**The lattice parameter b of La2YTaO7 (Cmmm) as a function of pressure, and where it hits the target**

We look for the pressure that brings the lattice parameter b of La2YTaO7 (Cmmm) to 10.83 Å, within 0.01 Å, calculating each setting with PET-OMat-S in UPET 0.3.1. The settings available for the runs are 0, 2.5, 5, 7.5 and 10 GPa, and no others.

The search opens with a run at 0 GPa, which gives 11.07 Å. The value so far is too high. Since pressure usually shortens the lattice parameters, we move to 2.5 GPa, which gives 11.00 Å.

The linear estimate from the last two runs puts the target near 8.6 GPa. We run at 7.5 GPa, the closest setting available, and get 10.88 Å. Following a straight line through the two latest results, the target should lie near 9.6 GPa. The run at 10 GPa, the nearest setting, gives 10.82 Å. That result is close enough to the target of 10.83 Å, and we stop after four runs.